### Finding the pressure that gives CdTe (zinc blende) the wanted band gap

For CdTe (zinc blende), the pressure is varied until the band gap is 0.68 eV within 0.01 eV. Each run is a PBE calculation in GPAW. The settings open to us are limited to 0, 1, 2 and 4 GPa.

Run one is at 4 GPa and gives 0.88 eV. 2 GPa comes next, because the first run, made at an extreme setting, gave too high a value and left settings on one side only. Result: 0.76 eV. By a straight line through the last two points, the target lies at about 0.7 GPa. The run at 1 GPa, the closest setting available, gives 0.69 eV. Target reached within the tolerance after three runs, so no further runs are needed.